For YNi4B (P6/mmm), the mean nearest-neighbour distance depends on the biaxial strain in the (10-10) plane. Runs with LDA in CP2K are used to find where it equals 2.216 Å, within 0.001 Å. Calculations can be run only at the settings 0, +1.2, +2.4 and +3.6 %.

At 0 %, the calculation yields 2.202 Å.

The current value is too low. Since stretching a crystal usually moves its atoms apart, the setting should move accordingly. The next run uses +1.2 %. Its value is 2.206 Å.

A straight line through the last two runs reaches the target at about +4.2 %. The nearest available setting is +3.6 %, and it gives 2.215 Å.

This value is close enough to the target of 2.216 Å. No further run is needed.